Target: a band gap of 2.82 eV for Mg5ZnO6 (Cmmm), within 0.01 eV. Setting: pressure. Method: PBEsol in VASP. Runs can be done only at 0, 2.5, 5 and 7.5 GPa, and at no other settings.

At 0 GPa, the first result is 2.73 eV. Run one used an extreme setting, and its value was too low. That leaves settings on one side only, and 5 GPa comes next, giving 2.89 eV. Using a straight line through the two latest runs, the estimate is about 2.8 GPa. The nearest setting available is 2.5 GPa. Result: 2.82 eV. That falls within tolerance, which finishes the search in three runs.